Target for this series: a mean nearest-neighbour distance of 1.9379 Å for VWO4 (Cmmm), within 0.0020 Å, by adjusting the strain along [010] under uniaxial stress. Calculations are done with PBE in VASP. Only the settings -4.5, -3, -1.5 and 0 % were available for the calculations.

The series began at 0 %, with a result of 1.9665 Å. The present result is too high, and because stretching a crystal usually moves its atoms apart, the appropriate side of the range is clear. The next run, at -3 %, returned 1.9388 Å. The result agrees with the target of 1.9379 Å within the tolerance, so no further runs are needed. The search took two runs.